So we have 12 crystals that contain niobium to pick from. Target density: 6.1 g/cm³, tolerance 0.3 g/cm³. Calculations are PBE in VASP, one crystal at a time. What we know going in is the mean atomic mass of every candidate:

```
candidate   structure  mean atomic mass (u)
NbReSi          P-62m                   102
Nb2PC            P3m1                    57
LaNbSn2O6        C2/m                    57
TaNbAs2O10     Pmc2_1                    42
Nb5MoN6         P-6m2                    54
Hf5Nb3N8         P2/m                    80
Ba2NbFeO6        Pmm2                    52
NbReB            Fmmm                    97
TaNb2N3           R32                    68
Nb2CN           P-6m2                    53
K2NbAuO4        P-6m2                    54
Nb2NiWMo4      P4/nmm                   102
```

In crystals that contain niobium, earlier results link the two. A higher mean atomic mass mostly means a higher density. We let that steer the choice.

The first run is Hf5Nb3N8, and it gives 11.7 g/cm³. The value is too high, so we move to a lower mean atomic mass. We take TaNbAs2O10 (42 u) and get 4.2 g/cm³. Draw a straight line through the last two results. Target at a mean atomic mass of about 52 u. So we take Ba2NbFeO6, whose mean atomic mass is 52 u. That gives 6.2 g/cm³. This crystal fits. The search ends here.